For Ti2Si3C5 (R3m), we look for the biaxial strain in the (0001) plane that gives a density of 3.547 g/cm³ within 0.010 g/cm³. The density is calculated with PBEsol, using VASP 6.6.1. Only the following settings can be used in a run: -2.4, -1.2, 0, +1.2 and +2.4 %.

The first setting tried is 0 %, which gives 3.518 g/cm³. The next run uses -2.4 % and gives 3.645 g/cm³. This choice follows from two facts: the value so far is too low, and stretching a crystal usually lowers its density. The target lies between the results at -2.4 % and 0 %. So the next run is at -1.2 %, which lies between them. It gives 3.580 g/cm³. No available setting meets the tolerance. The settings -1.2 % and 0 % are neighbours, and the target of 3.547 g/cm³ falls between their results. Of these, 0 % comes closest, with 3.518 g/cm³. Linear interpolation between them places the target at about -0.6 %.